## Target lattice parameter c for TiSi (Cmmm): search over share of Ti replaced by Zr

Calculations with LDA in VASP 6.6.1 are used to determine the share of Ti replaced by Zr at which the lattice parameter c of TiSi (Cmmm) equals 3.7761 Å, within 0.0030 Å. Runs can be performed at 0, 6.25, 12.5 and 25 %, and at no other setting.

A first calculation at 12.5 % gives 3.7824 Å. The result exceeds the target. To establish the direction, a second run is made at 6.25 %. It gives 3.7759 Å.

This meets the target: at 6.25 %, the value is 3.7759 Å, found after two runs. By interpolation between the runs, the value 3.7761 Å corresponds to about 6.44 %.